For PbS (P6_3mc), the biaxial strain in the (0001) plane is changed until the band gap is 1.51 eV, within 0.02 eV. All runs are done with r2SCAN0 in VASP 6.6.1. The structures used here were relaxed with r2SCAN+rVV10 before these calculations were made. Only the values -2, -1, 0, +1 and +2 % can be sampled in the calculations.

The first run, at 0 %, gives 1.64 eV.

This is too high. One run does not show which way to go, so a second run is made at +2 %. It gives 1.52 eV. The value is within the tolerance. No further runs are needed. The search took two runs.